### Finding the share of Na replaced by Li at which NaCl (rock salt) reaches a given mean nearest-neighbour distance

The question is this. At which share of Na replaced by Li does the mean nearest-neighbour distance of NaCl (rock salt) reach 2.813 Å, within 0.010 Å? Calculations with PBE in VASP 6.6.1 will answer it. Only the settings 0, 25, 50, 75 and 100 % can be computed. Values between them are not available.

At 75 %, the starting point, the value is 2.659 Å. The value is too low, but one run gives no direction. A further run at 50 % is needed. It yields 2.729 Å. On a linear estimate, the target lies at about 20 %. The nearest setting we can use is 25 %. There the value is 2.792 Å. The direction was correct, yet the target was not reached. We continue to 0 %. The result is 2.847 Å. Neither 0 % nor 25 % gives a result within the tolerance, although the target of 2.813 Å lies between them. No other setting lies in between. The closest result is 2.792 Å, from 25 %. A straight line between the two points meets the target near 15 %.